Problem: at which pressure does the volume per atom of Si3SnC2 (I-4m2) reach 13.11 Å³, within 0.10 Å³? We answer this with PET-OMat-S calculations in UPET. Calculations are available only at the following settings: 0, 5, 10 and 20 GPa.

We begin at 0 GPa and obtain 15.41 Å³. The value so far is too high. Because pressure lowers the volume per atom, the next setting should lie on the side this indicates, so we try 5 GPa. It gives 14.64 Å³. The last step helped but did not go far enough. At 10 GPa the result is 14.01 Å³. Fitting a straight line to the last two results puts the target at roughly 17.1 GPa. Running at 20 GPa, the nearest setting, gives 13.11 Å³. Since this result is within the tolerance of the target, no further run is needed.